## A screen of crystals with the wurtzite structure for a chosen band gap

We search 9 crystals with the wurtzite structure for one with a band gap of 2.263 eV, within 0.080 eV, computing candidates one by one with r2SCAN in GPAW. The structures had been relaxed beforehand with PBEsol. Below, every candidate appears with its known mean atomic mass.

```
candidate,mean atomic mass (u)
GaP,50
CuH,32
SiC,20
InP,73
BAs,43
InSb,118
BN,12
BP,21
SiGe,50
```

The choice is guided by earlier results for crystals with the wurtzite structure: where the mean atomic mass is higher, the band gap is mostly smaller.

The first candidate is CuH, with a band gap of 0.799 eV. The value lies below the target. Next is BN, whose mean atomic mass of 12 u is lower, and it gives 5.728 eV. A straight line through the last two results puts the target at a mean atomic mass of about 26 u. Of the candidates left, BP comes nearest with 21 u, and it gives 1.148 eV. The linear estimate from the last two results is a mean atomic mass of about 19 u. SiC, with 20 u, is nearest among those left and gives 2.678 eV. After four runs, no untried candidate has a mean atomic mass between 20 u and 21 u, which is the range where the results and the search rule place the wanted crystal. Closest was SiC, with 2.678 eV.